Runs with SevenNet-0 in SevenNet determine the share of Ge replaced by Si at which Ti2TaPd3Ge3 (Amm2) has a density of 9.00 g/cm³, within 0.05 g/cm³. Runs are possible at 0, 33.3, 66.7 and 100 % only.

The first run, at 100 %, gives 8.33 g/cm³. The opening run takes the outermost setting and falls short of the target. No setting lies further out, so the next candidate is 66.7 %. It gives 8.73 g/cm³.

A linear estimate from the last two runs puts the target near 44 %. The run at 33.3 %, the closest setting available, gives 9.02 g/cm³. This meets the target of 9.00 g/cm³ within the tolerance, so no further run follows.

The following table gives all runs in the order in which they were made.

| share replaced (%) | density (g/cm³) |
|---|---|
| 100 | 8.33 |
| 66.7 | 8.73 |
| 33.3 | 9.02 |